At which biaxial strain in the (0001) plane does the in-plane stress of MgSc2C2 (P-6m2) reach -2.57 GPa, within 0.20 GPa? We answer this with calculations using revTPSS in VASP. Runs are available at -1, -0.5, +0.5 and +1 % and at no other settings.

Starting at -0.5 %, the calculation returns -1.26 GPa. It helps to recall that more stretching needs more tensile stress. With the value too high, this points us toward -1 %, which gives -2.57 GPa. This lies within the tolerance, so we are done.